## Reaching a target uniaxial stress for NbMoSe4 (Cm) by varying the strain along [100] under uniaxial stress

At which strain along [100] under uniaxial stress does the uniaxial stress of NbMoSe4 (Cm) reach 0.3 GPa, within 0.1 GPa? We answer this with r2SCAN+D3(BJ) calculations in VASP. Runs are only possible at the following settings: -1.5, -0.75, +0.75 and +1.5 %.

We start at -0.75 %, which gives -0.4 GPa.

It is well established that more stretching needs more tensile stress. With the current value too low, the sensible next choice is +1.5 %, and it yields 0.7 GPa.

A linear estimate through the two most recent results points to about +0.68 %. At +0.75 %, the nearest setting available, we get 0.3 GPa.

The result falls within the tolerance, which completes the search in three runs.